# Which of the films that contain titanium has the wanted surface energy?

In this exercise, the surface energy of 14 films that contain titanium is calculated one at a time with PBE in VASP until one comes within 0.060 J/m² of 1.046 J/m².

Before starting, look at the mean nearest-neighbour distance of the candidates, which earlier calculations provide:

```
candidate       crystal structure   film  mean nearest-neighbour distance (Å)
TiO2(100)                  rutile  7.0 Å                                 1.88
TiMnSb2(11-20)              P-3m1  8.0 Å                                 2.71
TiAs(11-20)              P6_3/mmc  5.5 Å                                 2.47
Hf2TiN3(110)               I4/mmm  8.9 Å                                 2.14
TiNbO4(010)                  Cmmm  6.8 Å                                 1.92
TiPt(100)                    Pmma  6.9 Å                                 2.69
TiWO4(100)                   Imm2  4.0 Å                                 1.85
ZrTiO4(100)                  C2/m  5.1 Å                                 1.98
ZrTiS4(010)                P2_1/m  3.7 Å                                 2.32
TiSi2(001)                   Fddd  4.3 Å                                 2.48
HfTiS4(010)                    Pc  6.2 Å                                 2.36
TiIrSi2(010)               Pmc2_1  9.3 Å                                 2.41
TiZnO3(11-20)                 R3c  5.1 Å                                 1.86
ZrTi4N5(001)                 I4/m  4.3 Å                                 2.09
```

For films that contain titanium, the mean nearest-neighbour distance and the surface energy mostly rise together in earlier results, with a larger mean nearest-neighbour distance going with a higher surface energy. The choice below follows this. The search begins with TiWO4(100), whose surface energy is 0.387 J/m². With the value below the target, Hf2TiN3(110) is chosen for its larger mean nearest-neighbour distance of 2.14 Å. It yields 1.458 J/m². Taking a straight line through the last two points, the target falls at a mean nearest-neighbour distance of about 2.03 Å. Nearest among the rest is ZrTiO4(100) at 1.98 Å, giving 1.048 J/m². That is within the tolerance, so this crystal is the answer, found after three runs.